Calculations with PBEsol in VASP 6.6.1 serve to establish the biaxial strain in the (001) plane at which BaHf2PbO6 (P4/mmm) attains a strain normal to the plane of -0.35 %, within 0.08 %. The available runs are restricted to the settings -1.6, -0.8, +0.8 and +1.6 %.

The first run, at +1.6 %, gives -0.77 %. The last value was too low. Because a crystal that is stretched in a plane usually gets thinner across it, the search continued at +0.8 %, where the value is -0.40 %. The result agrees with the target of -0.35 % within the tolerance, so no further run is needed.